We calculate the maximum gap near the Fermi level of 9 point defects in crystals that contain manganese one by one with r2SCAN+rVV10 in the unnamed plane-wave code until one reaches 1.819 eV within 0.090 eV. Previous calculations already determine the change in volume per atom for every candidate, which the table summarises.

| candidate | crystal structure | defect | change in volume (%) |
|---|---|---|---|
| MnNiF6 | R-3 | Sn-doped, cell of 32 atoms | 3.08 |
| MnAl2O4 | spinel | Bi-doped, cell of 56 atoms | 2.54 |
| MnSnO3 | R-3 | Nb-doped, cell of 40 atoms | -0.10 |
| La2MgMnO6 | R-3 | Ca-doped, cell of 40 atoms | 2.92 |
| Li2MnN2 | P-3m1 | C-doped, cell of 45 atoms | 0.69 |
| MnCN2 | R-3m | S-doped, cell of 32 atoms | 2.51 |
| MnNiHO3 | Cmc2_1 | Al-doped, cell of 24 atoms | -1.28 |
| MgMnCr4Se8 | F-43m | Ti-doped, cell of 28 atoms | 0.80 |
| MnGa2Se4 | I-4 | Cr-doped, cell of 35 atoms | 0.27 |

Earlier results establish a rule that holds for point defects in crystals that contain manganese: the change in volume per atom and the maximum gap near the Fermi level mostly rise together. This rule steers the search.

The first candidate is Cr-doped MnGa2Se4, and its maximum gap near the Fermi level comes out as 0.565 eV.

We continue with S-doped MnCN2, whose change in volume per atom is larger at 2.51 %, because the last result is too low. This yields 1.363 eV.

This is too low, so we turn to a crystal with a larger change in volume per atom: Sn-doped MnNiF6, with 3.08 %, which gives 1.785 eV.

This crystal is the one the search looks for, so it ends here.